## Lattice parameter a of Co7Ir3 (P3m1) as a function of pressure

The pressure giving Co7Ir3 (P3m1) a lattice parameter a of 2.608 Å (within 0.001 Å) is sought. Each run uses r2SCAN in VASP. Runs are available only at 0, 2.5, 5 and 10 GPa.

Run 1, at 0 GPa: 2.623 Å. Because pressure usually shortens the lattice parameters, a value that is too high calls for a step toward 5 GPa. Run at 5 GPa: 2.608 Å. This is within the tolerance around the target of 2.608 Å, so the search ends here after two runs.